**SiC (zinc blende): reaching a set volume per atom by adjusting share of C replaced by Ge**

The question for SiC (zinc blende) is at which share of C replaced by Ge its volume per atom reaches 17.780 Å³, within 0.500 Å³. I am answering it with OFR2 calculations in VASP. I have set up calculations at 0, 25, 50, 75 and 100 % only. Settings between these values are not possible.

I started at 0 %, which gives 10.424 Å³.
First run: extreme setting, value too low. Remaining settings lie on one side. Run at 25 % gives 12.716 Å³.
From a straight line through the two most recent points, the target should be near 80 %. Running at 75 %, the closest available setting, gives 17.927 Å³.
This is within the tolerance, so I stopped the search after three runs.